Calculations with MACE-MPA-0 in MACE were run on one candidate at a time to find which of 11 crystals of three elements had a Young's modulus of 121.78 GPa, within 9.00 GPa.

Earlier calculations had already given volume per atom for every candidate. These values are listed below.

\begin{tabular}{lrr}
\hline
candidate & structure & volume per atom (Å³) \\
\hline
Mg2Co2N & P4/mmm & 12.9 \\
LiCdH2 & P4/mmm & 12.2 \\
MgSeO4 & Cmcm & 12.8 \\
SiGeSn2 & P2\_1/m & 28.1 \\
ScVB4 & Pmmm & 8.8 \\
SiGeO4 & I-4m2 & 9.8 \\
HfCo3Si4 & Pm & 12.4 \\
InAuSb2 & P-4m2 & 32.9 \\
Eu2TeS & P4/mmm & 30.5 \\
ZrCoP & half-Heusler & 15.4 \\
Ni2Pt4Si3 & Amm2 & 14.0 \\
\hline
\end{tabular}

The choice was guided by earlier results for crystals of three elements: in most of them, a larger volume per atom came with a lower Young's modulus. For the first candidate, SiGeSn2, the calculated Young's modulus was 50.50 GPa. Since the last result fell short of the target, Ni2Pt4Si3 was tried next, as its volume per atom of 14.0 Å³ was smaller. It gave 100.55 GPa. Being too low, the value called for a crystal with a smaller volume per atom. HfCo3Si4, at 12.4 Å³, was chosen and gave 163.74 GPa. A straight line through the last two results put the target at a volume per atom of about 13.5 Å³. Of the remaining candidates, Mg2Co2N came nearest, with 12.9 Å³, and it gave 117.57 GPa. Mg2Co2N reached the target of 121.78 GPa with a result of 117.57 GPa.